This entry searches for the strain along [001] under uniaxial stress at which BiSbO4 (Cmmm) has a band gap of 1.50 eV, within 0.01 eV. All runs use G0W0@PBE in VASP 6.6.1. Geometries were not relaxed here. They were taken from a relaxation with PBE. Runs are available only at 0, +0.8, +1.6 and +2.4 %.

Starting at 0 % gives 1.70 eV. The first run sat at an extreme setting and came out too high. That leaves settings on one side only. +0.8 % is next. It gives 1.63 eV. A straight line through the two latest runs meets the target at about +2.29 %. At +2.4 %, the nearest setting, the run gives 1.50 eV. This meets the target of 1.50 eV. No further runs.